Using r2SCAN in GPAW, the transverse speed of sound is calculated candidate by candidate until one of the 9 crystals of three elements comes within 0.1 km/s of 1.9 km/s.

Listed below is the volume per atom of the candidates, as found in earlier calculations.

\begin{tabular}{lrr}
\hline
candidate & structure & volume per atom (Å³) \\
\hline
ZnCd2Te3 & P3m1 & 32.71 \\
CdSnSb2 & I-42d & 34.81 \\
KPbCl3 & cubic perovskite & 35.84 \\
CdSnAs2 & I-42d & 28.30 \\
LiGaSi & half-Heusler & 17.01 \\
Ca3MgSe4 & Pm-3m & 24.97 \\
AlIn2As3 & P3m1 & 26.48 \\
Y3TlC & Pm-3m & 23.60 \\
Al2SbAs & P3m1 & 26.09 \\
\hline
\end{tabular}

For crystals of three elements, earlier results suggest that the transverse speed of sound is mostly lower where the volume per atom is larger. Candidates are chosen with this in mind.

First in line is AlIn2As3, with a transverse speed of sound of 2.6 km/s. That is too high, so a crystal with a larger volume per atom comes next: CdSnSb2, with 34.81 Å³. It gives 1.9 km/s. The search ends here, since this crystal meets the target of 1.9 km/s.